**Adjusting the pressure to reach a required minimum optical phonon frequency of Be (hcp)**

The question is at which pressure the minimum optical phonon frequency of Be (hcp) reaches 496.4 cm⁻¹, within 2.0 cm⁻¹. This is answered by calculations with MACE-MPA-0 in MACE. Only a fixed set of settings can be used for the runs, namely 0, 2.5, 5 and 10 GPa.

The initial run was done at 0 GPa and yields 476.1 cm⁻¹. The first run was made at an extreme of the available settings, and its result was too low. Only settings on one side therefore remain, so 5 GPa was tried next. This gave 495.8 cm⁻¹. This falls within the tolerance, so the search is complete after two runs.